W2MoSi3Ge3 (Cm): reaching a target mean nearest-neighbour distance by varying the strain along [001] under uniaxial stress

Which strain along [001] under uniaxial stress gives W2MoSi3Ge3 (Cm) a mean nearest-neighbour distance of 2.6242 Å? A result within 0.0020 Å counts as a hit. Runs are made with PBE in CP2K. The runs are limited to -1.5, -0.75, 0, +0.75 and +1.5 %.

The first run is at 0 %. It gives 2.6297 Å.

The last result was too high. The next step follows from the fact that stretching a crystal usually moves its atoms apart. We therefore try -1.5 %. The run gives 2.6094 Å.

A straight line through the last two runs reaches the target at about -0.41 %. The nearest available setting is -0.75 %. It gives 2.6201 Å.

The settings -0.75 % and 0 % are neighbours. The target of 2.6242 Å lies between their results. Neither result is within the tolerance. The closer one is -0.75 %, with 2.6201 Å. A straight line between the two results reaches 2.6242 Å at about -0.43 %.